Among 12 crystals of space group C2/m, which one reaches a volume per atom of 18.041 Å³ within 0.800 Å³? PET-OMAD-S calculations in UPET test one candidate at a time. For each candidate, the mean atomic mass is already available:

| candidate | mean atomic mass (u) |
|---|---|
| Ba2Ni5Ge4 | 78 |
| Ti6CN5 | 31 |
| In4Sn | 116 |
| Al5GaN6 | 24 |
| GeSn4PbTe6 | 127 |
| Ta5NbRu6 | 134 |
| Ge3SnC4 | 48 |
| Ti2V2CN | 37 |
| SiGePb2 | 129 |
| InSn | 117 |
| Co3PdPt2O6 | 64 |
| Al3Sn | 50 |

Earlier results for crystals of space group C2/m show that those with a higher mean atomic mass mostly have a larger volume per atom. This guides the choice among the candidates.

1. The first candidate is Co3PdPt2O6, with a volume per atom of 10.062 Å³.
2. To raise the result, a crystal with a higher mean atomic mass is taken: In4Sn (116 u). Its result is 25.773 Å³.
3. A linear estimate from the last two results points to a mean atomic mass of about 90 u. The closest remaining candidate is Ba2Ni5Ge4, at 78 u, which gives 18.568 Å³.

This crystal meets the target of 18.041 Å³ within the tolerance and is the one that was looked for.